Which of 13 crystals of space group I4/m has an elastic constant C13 of 151.4 GPa, to within 7.0 GPa? Each candidate is calculated in turn with MACE-MPA-0 in MACE. The volume per atom of each candidate, known from earlier calculations, is listed below.

```
candidate	volume per atom (Å³)
Mg4ZnSe5	20.541
Al4Pt	15.509
Ba2NbSnO6	14.856
Ni4Re	11.685
Sr2TiMoS6	21.571
Pt4Ir	15.345
NiIr4Si10	15.218
Sc4InN5	11.698
NiRu4Si10	14.336
BaPt4Si4	18.940
YSc4N5	12.244
Sr5TeSe4	32.544
Ag4Mo	17.457
```

In earlier results for crystals of space group I4/m, those with a larger volume per atom have mostly had a lower elastic constant C13. This trend, which holds for crystals of space group I4/m, is used to guide the choice.

1. The first candidate is Ni4Re, with an elastic constant C13 of 202.3 GPa.
2. Too high, so Al4Pt is chosen next for its larger volume per atom of 15.509 Å³. Its result is 95.4 GPa.
3. On a linear estimate, the target corresponds to a volume per atom near 13.506 Å³. Among the remaining crystals NiRu4Si10 is closest, at 14.336 Å³, and its result is 146.9 GPa.

The search is complete after three runs, as this is the crystal sought.